Which of 13 crystals of space group I-4 has an elastic constant C33 of 92.7 GPa, within 4.0 GPa? We calculate the elastic constant C33 with PET-MAD-S 1.6 in UPET, one candidate at a time. Earlier calculations provide the following values of the mean nearest-neighbour distance for the candidates.

| candidate | mean nearest-neighbour distance (Å) |
|---|---|
| LiAl2AgSe4 | 2.451 |
| LiAl2AgS4 | 2.323 |
| Al4GaSb5 | 2.673 |
| BeAg2GeS4 | 2.242 |
| Cu2HgSnTe4 | 2.640 |
| NaScW2O8 | 1.879 |
| LiAl2AgTe4 | 2.666 |
| Ga5Sb4P | 2.519 |
| MgGa2GeN4 | 1.917 |
| Ga5Sb4N | 2.315 |
| MgCu2GeTe4 | 2.607 |
| MgTiCu2Te4 | 2.619 |
| YAlAg2H8 | 1.825 |

To choose among the candidates, the search uses what earlier results show for crystals of space group I-4, namely that a larger mean nearest-neighbour distance mostly comes with a lower elastic constant C33. The first candidate, Cu2HgSnTe4, gives 59.3 GPa. The result lies below the target. We therefore turn to LiAl2AgSe4, whose mean nearest-neighbour distance of 2.451 Å is smaller, and obtain 60.0 GPa. Too low, so we pick a crystal with a smaller mean nearest-neighbour distance, namely Ga5Sb4N at 2.315 Å. It yields 94.8 GPa. With this result, the search has found the crystal it needs.